## Matching a target electron affinity in GeSe (Pnma) by varying the number of layers

The electron affinity of GeSe (Pnma) is to be brought to 3.54 eV, within 0.02 eV. The required number of layers is found by runs with rev-vdW-DF2, done in VASP. No settings other than 1, 2, 3 and 4 layers can be used for the runs.

The first run is made at 4 layers. It gives 3.90 eV. Too high a value was returned by the first run. That run had been made at an extreme setting. For this reason the remaining candidates all lie on one side, and 3 layers is taken next. The result is 3.82 eV. Moving on in the same direction, 2 layers is tried. It gives 3.73 eV. The direction was right, but the step was too short. The next run is made at 1 layer. The result is 3.54 eV. The tolerance is met, so no further runs are needed.